Using PBE+D3(BJ) in VASP 6.6.1, runs on Ga2In6Te3Se5 (Pm) are made at several values of biaxial strain in the (001) plane until the volume per atom comes to 29.6 Å³, within 0.1 Å³. Only the settings -2, -1, 0, +1 and +2 % were available for the calculations.

A first calculation was made at +1 %. It gave 30.7 Å³.

Since the value so far is too high and stretching a crystal usually gives it more volume, the search continued with 0 %. This run gave 30.3 Å³.

The last two results, joined by a straight line, indicate roughly -1.8 %. At -2 %, the closest setting, the result was 29.6 Å³.

The target is thus met within the tolerance, and the search concludes.